# Target volume per atom among crystals that contain iron

This section searches 9 crystals that contain iron for a volume per atom of 18.97 Å³ ± 0.30 Å³. Calculations use PBE+U in VASP, one candidate at a time.

Mean atomic mass is already known for each candidate:

<table>
<tr><th>candidate</th><th>structure</th><th>mean atomic mass (u)</th></tr>
<tr><td>K2FeTe2O6</td><td>C2/m</td><td>44</td></tr>
<tr><td>Gd2Ga7Fe</td><td>P4mm</td><td>86</td></tr>
<tr><td>FeAu2F8</td><td>P2_1/c</td><td>55</td></tr>
<tr><td>K3FeCo2F9</td><td>P6_3/mmc</td><td>31</td></tr>
<tr><td>GdFe2BC</td><td>Cmcm</td><td>58</td></tr>
<tr><td>Fe3ReO6</td><td>P2_1/c</td><td>45</td></tr>
<tr><td>GaFeNiO4</td><td>Imma</td><td>35</td></tr>
<tr><td>Sc3Mn2FeO9</td><td>P-1</td><td>30</td></tr>
<tr><td>Li2FeSiO4</td><td>Pmn2_1</td><td>20</td></tr>
</table>

Trend used for selection, valid for crystals that contain iron: a higher mean atomic mass usually goes with a larger volume per atom, according to earlier results.

Candidate 1: Li2FeSiO4, result 10.67 Å³. Too low. Next candidate with a higher mean atomic mass: GdFe2BC (58 u), result 11.86 Å³. Below target. A candidate with a higher mean atomic mass is taken: Gd2Ga7Fe, mean atomic mass = 86 u, giving 19.16 Å³. This crystal fits the search, which ends after three runs.